**Determination of the share of Si replaced by Ge at which Ti3NiSi4 (Pm) attains a target lattice parameter a**

The question addressed was at which share of Si replaced by Ge the lattice parameter a of Ti3NiSi4 (Pm) attains 4.9547 Å, within 0.0040 Å. It was answered by r2SCAN calculations performed with the unnamed plane-wave code. Only the settings 0, 6.25, 12.5 and 25 % can be used for the runs.

The search was started at 25 %. The result was 5.0149 Å. A value above the target was obtained in the first run, which used a setting at one end of the range. The search is therefore continued on the one remaining side, with 12.5 %. The result is 4.9646 Å. As the last step fell short in the correct direction, the next run was performed at 6.25 %. It gave 4.9438 Å. The search is ended without a suitable setting. For the neighbouring settings 6.25 % and 12.5 %, results on either side of 4.9547 Å were obtained, and neither lies within the tolerance. The nearest result, 4.9646 Å, was given by 12.5 %. Linear interpolation between the two places the target at about 9.5 %.